Task: among 9 crystals that contain zirconium, find one with a density of 7.3 g/cm³ to within 0.1 g/cm³. Candidates are calculated one after another with SevenNet-l3i5 in SevenNet 0.13.0. Here is the mean atomic mass for every candidate, known before the search:

```
candidate	mean atomic mass (u)
ZrNbSiC (R3m)	56
ZrHfN2F2 (P-4m2)	56
Zr2HfGeO8 (Pm)	47
Zr2HfTiS4O4 (C2)	50
Zr5AlSb3 (P6_3/mcm)	94
ZrSi3C4 (P3m1)	28
ZrSeS (P2_13)	67
ZrFeP (P-62m)	59
Ba3ZrHf2O9 (P4/mmm)	67
```

The choice is guided by earlier results for crystals that contain zirconium, where a higher mean atomic mass mostly came with a higher density.

Zr2HfTiS4O4 goes first and gives 4.5 g/cm³. Too low, so we chose ZrSeS, with a higher mean atomic mass of 67 u. It gives 5.0 g/cm³. That falls short. Trying a higher mean atomic mass with Zr5AlSb3 (94 u) gives 7.3 g/cm³. That matches 7.3 g/cm³ within the tolerance, so this is our crystal.